Which of 12 crystals of space group Cm that contain phosphorus has a mean nearest-neighbour distance of 2.419 Å, within 0.008 Å? The mean nearest-neighbour distance is calculated for one candidate at a time with PBE+D3(BJ) in SIESTA 5.4.2. The candidates and their known mean atomic masses are as follows.

| candidate | mean atomic mass (u) |
|---|---|
| Al8SbP7 | 34.65 |
| Ga8SbP7 | 56.02 |
| Al5Ga3SbP7 | 42.67 |
| Al2Ga2As3P | 56.14 |
| Ga5InAs5P | 72.42 |
| Ga3SbAsP | 72.80 |
| Al6Ga2SbP7 | 39.99 |
| In3SbAsP | 95.35 |
| In7SbAs2P4 | 85.66 |
| Al6SbAsP4 | 40.21 |
| AlGa3As2P2 | 55.99 |
| Ga4In4As3P5 | 69.86 |

The choice of candidate follows a pattern seen earlier for crystals of space group Cm that contain phosphorus. Where the mean atomic mass is higher, the mean nearest-neighbour distance is mostly larger as well.

The calculation for Al8SbP7, the first candidate, gives 2.384 Å. The last value is too low. A higher mean atomic mass points to Al6SbAsP4, at 40.21 u, which gives 2.398 Å. Based on a straight line through the last two values, the target lies at a mean atomic mass of approximately 48.55 u. The closest candidate not yet calculated is Al5Ga3SbP7, at 42.67 u, and its result is 2.384 Å. Contrary to the expectation from its mean atomic mass, Al5Ga3SbP7 is further from the target. We continue with this in mind. To raise the result, we choose AlGa3As2P2, whose mean atomic mass of 55.99 u is higher. The calculation gives 2.396 Å. The last two results, joined by a straight line, reach the target at a mean atomic mass of about 81.52 u. Next comes In7SbAs2P4, the closest left at 85.66 u, which gives 2.596 Å. A straight line through the last two results puts the target at a mean atomic mass of about 59.40 u. Of the remaining candidates, Al2Ga2As3P comes nearest, with 56.14 u, and it gives 2.420 Å. The search stops here, since this crystal meets the requirement. It took six runs.